### Strain along [0001] under uniaxial stress and the minimum direct gap of Si3N4 (P6_3/m)

We search for the strain along [0001] under uniaxial stress that brings the minimum direct gap of Si3N4 (P6_3/m) to 4.22 eV within 0.01 eV, using PBE in CP2K. The setup permits calculations at -0.5, 0, +0.5 and +1 % and at no other settings.

Starting at 0 %, the result is 4.36 eV.

That lies above the target. One run cannot show which way to move, so the next run goes to +1 % and gives 4.22 eV. The result lies within the tolerance, which ends the search after two runs.